### Matching a wanted ionisation energy within films with (11-20) faces

We search 16 films with (11-20) faces for an ionisation energy of 6.8 eV, within 0.1 eV, calculating one candidate after another with PBE+D3 in CP2K. Structure relaxation was done first, with PBE, and the values here build on those structures.

We already have the band gap for all candidates from earlier calculations. Here they are.

\begin{tabular}{lrrr}
\hline
candidate & crystal structure & film & band gap (eV) \\
\hline
ZnAlInO4(11-20) & R3m & 8.2 Å & 1.635 \\
GaInSb2(11-20) & P3m1 & 4.5 Å & 1.343 \\
RbLaO2(11-20) & R-3m & 7.5 Å & 2.063 \\
Na3Li3Sb2(11-20) & P3m1 & 10.1 Å & 0.699 \\
Al2O3(11-20) & R-3c & 4.8 Å & 2.884 \\
Ca2NF(11-20) & R-3m & 3.5 Å & 0.826 \\
AlGaInN3(11-20) & P3m1 & 8.2 Å & 0.881 \\
Al2Ga3As3P2(11-20) & R3m & 4.0 Å & 1.863 \\
Ga2In2AsP3(11-20) & R3m & 8.2 Å & 1.319 \\
GaAl3N4(11-20) & P3m1 & 6.3 Å & 2.493 \\
MgZn3O4(11-20) & P3m1 & 6.6 Å & 1.773 \\
In2PN(11-20) & P3m1 & 5.8 Å & 0.567 \\
Ga4SbAsP2(11-20) & R3m & 6.1 Å & 0.314 \\
K4ZnP2(11-20) & R-3m & 14.2 Å & 0.421 \\
La2SO2(11-20) & P-3m1 & 8.1 Å & 2.479 \\
ZnCdTeSe(11-20) & R3m & 8.8 Å & 1.483 \\
\hline
\end{tabular}

We can use what is known for films with (11-20) faces. In earlier results, those with a larger band gap mostly had a higher ionisation energy, so that is how we pick. For GaInSb2(11-20), the first candidate, the ionisation energy is 5.0 eV. That is too low, so the next pick has a larger band gap: La2SO2(11-20), at 2.479 eV. It gives 4.1 eV. La2SO2(11-20) broke the pattern and moved away from the target. Band gap is only a guide, and we continue the search. Since that is too low, we choose Al2O3(11-20), with a larger band gap of 2.884 eV, and obtain 6.8 eV. That is close enough to 6.8 eV. This crystal is the answer, and the search took three runs.